## CdS (zinc blende): setting the mean nearest-neighbour distance by biaxial strain in the (111) plane

We look for the biaxial strain in the (111) plane that brings the mean nearest-neighbour distance of CdS (zinc blende) to 2.5184 Å (tolerance 0.0010 Å), calculating with PBEsol in GPAW. Runs are restricted to -2.25, -1.5, -0.75 and 0 %, and no other settings can be requested.

At −2.25 %, the calculation gives 2.4989 Å. So far the result is too low. It is known that stretching a crystal usually moves its atoms apart, so −0.75 % is the next setting to try. It gives 2.5116 Å. From a linear estimate the target lies at about +0.05 %. Running at the nearest setting, 0 %, yields 2.5189 Å. This is within tolerance: 0 % gives 2.5189 Å against a target of 2.5184 Å, after three runs.

For reference, the runs described above are listed here in order of execution.

```
strain (%)  mean nearest-neighbour distance (Å)
−2.25                                    2.4989
−0.75                                    2.5116
0                                        2.5189
```